Tuning the lattice parameter c of YB2 (P6/mmm) by share of Y replaced by Hf

At what share of Y replaced by Hf does YB2 (P6/mmm) have a lattice parameter c of 3.692 Å, within 0.020 Å? Calculations with PBEsol in the unnamed code answer this. The data cover the settings 0, 33.3, 66.7 and 100 % and no others.

The first run, at 66.7 %, gives 3.556 Å.

The result falls short of the target. To find the direction, a second run follows at 0 % and yields 3.823 Å.

A straight line through the last two runs reaches the target at about 33 %. The nearest available setting is 33.3 %, which gives 3.686 Å.

With that, the result lies within the tolerance, and the search stops after three runs.

The runs described above are listed below in the order in which they were made.

| share replaced (%) | c (Å) |
|---|---|
| 66.7 | 3.556 |
| 0 | 3.823 |
| 33.3 | 3.686 |